Which of 12 films with (11-20) faces has an electron affinity of 4.283 eV, within 0.060 eV? We answer this one candidate at a time. Each calculation uses PBE+D3 in CP2K 2026.2. A separate relaxation with PBEsol gave the crystal structures.

Earlier calculations give the band gap of each candidate. The table lists these values.

```
candidate           crystal structure                    film  band gap (eV)
CdO(11-20)                   wurtzite                   5.5 Å            0.9
SiGe2Sn(11-20)                    R3m         6.2 Å, H-capped            1.3
Mg2ZnO3(11-20)                  P-3m1                   9.0 Å            1.4
Zn3Cd2Te2S3(11-20)                R3m                   8.2 Å            1.6
AlGaAsN(11-20)                    R3m                   5.4 Å            0.3
Ge3Sn(11-20)                      R3m         4.2 Å, H-capped            1.7
Al2InP3(11-20)                   P3m1                   7.9 Å            1.4
ZnS(11-20)                        R3m                   5.7 Å            2.8
InAlN2(11-20)                    P3m1                   6.6 Å            1.2
GaIn4As2P3(11-20)                 R3m                   8.3 Å            1.2
Al5As4P(11-20)                    R3m                   8.0 Å            1.2
MgZnSe2(11-20)                      –  8 Å, Se at the surface            2.3
```

The choice rests on earlier results for films with (11-20) faces. There, a larger band gap mostly comes with a smaller electron affinity. The first calculation is for AlGaAsN(11-20). It yields 4.680 eV. This is too high. So a crystal with a larger band gap comes next. That is CdO(11-20), with a band gap of 0.9 eV. It gives 4.854 eV. The value for CdO(11-20) moved further from the target. The tendency with band gap does not hold here. The search proceeds. As the value is too high, a candidate with a larger band gap is selected, namely Zn3Cd2Te2S3(11-20), with 1.6 eV. Its result is 3.749 eV. A straight line through the last two results puts the target at a band gap of about 1.3 eV. Among those left, SiGe2Sn(11-20) comes nearest, at 1.3 eV. It gives 3.382 eV. SiGe2Sn(11-20) breaks the rule of thumb. Its result moved away from the target. The band gap does not settle the matter alone. We keep searching. Being too low, the result pointed to a crystal with a smaller band gap. That was InAlN2(11-20), at 1.2 eV, with a result of 4.235 eV. This matches the target of 4.283 eV. The crystal sought is found after five runs.